In search of the right biaxial strain in the (001) plane: the minimum direct gap of Al4As3P (Amm2)

Calculations with PBE, performed in VASP 6.6.1, are used to locate the biaxial strain in the (001) plane at which Al4As3P (Amm2) has a minimum direct gap of 1.384 eV, within 0.010 eV. Within this study, a crystal can be computed at 0, +0.75, +1.5 and +2.25 % only.

The first run, at 0 %, gives 1.448 eV. With the extreme setting of the first run giving too high a result, every remaining candidate lay on a single side of it. Of these, +1.5 % was tried next, and the calculation returned 1.304 eV. On a linear estimate from the last two runs, the target lies near +0.67 %. The nearest setting on offer is +0.75 %, with a result of 1.380 eV. The result falls within the tolerance, which concludes the search.